For Ag2SeO4 (Fddd), the thickness of a film with (001) faces that gives a band gap of 3.45 eV, within 0.03 eV, is sought with HISS calculations in the unnamed code. Structures were relaxed beforehand with HSE06. Only the settings 6.3, 9.4, 12.5 and 15.7 Å are available for runs.

Starting at 9.4 Å gives 3.54 eV. This is above the target. To find the direction, a second run follows at 6.3 Å, giving 4.04 eV. Wrong direction. The next run, at 15.7 Å on the other side, gives 3.40 eV. The results at 9.4 Å and 15.7 Å bracket the target. At 12.5 Å, between them, the result is 3.47 eV. That meets the target: at 12.5 Å, the result is 3.47 eV, against 3.45 eV, after four runs.